Matching a set minimum direct gap within crystals that contain gallium

Among 11 crystals that contain gallium, one with a minimum direct gap within 0.08 eV of 2.03 eV is sought. Calculations with PBEsol in SIESTA are run for one candidate at a time. From earlier calculations, the candidates have the following values of the formation energy.

| candidate | structure | formation energy (eV/atom) |
|---|---|---|
| Al3Ga2As2P3 | R3m | -0.451 |
| GaIn2BiO6 | R3 | -1.560 |
| Al3Ga3As2N4 | Cm | -0.778 |
| Ga2CuAgO4 | P-6m2 | -1.358 |
| GaAuSiSe4 | I-4 | -0.320 |
| AlGaAu2O4 | R-3m | -1.590 |
| AlGaInSb3 | Cm | -0.103 |
| GaInAsP | Pmm2 | -0.253 |
| Cs2LiGaCl6 | P4/mmm | -1.762 |
| Sc2Ga2SiO8 | C2/m | -2.776 |
| GaInO3 | C2/m | -1.783 |

The choice of candidates follows a pattern seen in earlier results for crystals that contain gallium: a higher formation energy mostly comes with a smaller minimum direct gap.

For GaIn2BiO6, the first candidate, the result is 2.36 eV. The result exceeds the target. Moving to a higher formation energy, the next candidate is Al3Ga3As2N4 (-0.778 eV/atom), which gives 1.98 eV. Here the search is complete. This is the crystal that matches 2.03 eV.